Using LAMMPS 22 Jul 2025 with bond-order, we search for the strain along [0001] under uniaxial stress at which Cd6TeSe5 (R3) reaches a uniaxial stress of −0.46 GPa, within 0.10 GPa. Calculations are available only at the following settings: -2, -1, +1 and +2 %.

The search begins at +1 %, where the result is 0.60 GPa. The value so far is too high. Since more stretching needs more tensile stress, the next setting should lie on the side this indicates, so we try −2 %. It gives −1.03 GPa. Taking the last two runs and joining them with a straight line, we expect the target at roughly −1.0 %. The closest available setting, −1 %, gives −0.52 GPa. This lies close enough to the target, and we stop here.